**LaYScAlO6 (R3): setting the mean nearest-neighbour distance by strain along [11-20] under uniaxial stress**

Target: a mean nearest-neighbour distance of 2.010 Å ± 0.001 Å for LaYScAlO6 (R3), by adjusting the strain along [11-20] under uniaxial stress. Calculations: PET-MAD-S 1.6+D3(BJ), UPET 0.3.1. Runs are only possible at the settings -1.5, -1, -0.5 and 0 %.

At -0.5 %, the calculation gives 2.017 Å.

So far the result is too high. It is known that stretching a crystal usually moves its atoms apart, so -1 % is the next setting to try. It gives 2.013 Å.

The last two runs, joined by a straight line, point to about -1.38 %. The closest setting we can use is -1.5 %, giving 2.010 Å.

This meets the target of 2.010 Å within tolerance, and the search ends after three runs in total.

For reference, the runs described above are listed here in order of execution.

| strain (%) | mean nearest-neighbour distance (Å) |
|---|---|
| -0.5 | 2.017 |
| -1 | 2.013 |
| -1.5 | 2.010 |